### Minimum optical phonon frequency of NaO (Immm) as a function of biaxial strain in the (010) plane

This search finds the biaxial strain in the (010) plane that brings the minimum optical phonon frequency of NaO (Immm) to 193 cm⁻¹, with a tolerance of 3 cm⁻¹. All runs were done with PBE in Quantum ESPRESSO 7.5. Only the settings -3.6, -2.4, -1.2 and 0 % can be used here, so any value in between has to be judged from these runs.

Starting at -1.2 %, we obtain 188 cm⁻¹. Since the value is too low and one run says nothing about direction, we add a run at 0 %, which yields 174 cm⁻¹. That moved away from the target. We switch to the other side and run at -2.4 %, which gives 201 cm⁻¹. This search finds no acceptable setting. The results for the adjacent settings -2.4 % and -1.2 % lie on either side of 193 cm⁻¹, and both fall outside the tolerance. -1.2 % is closer, with 188 cm⁻¹. By linear interpolation, the target corresponds to roughly -1.7 %.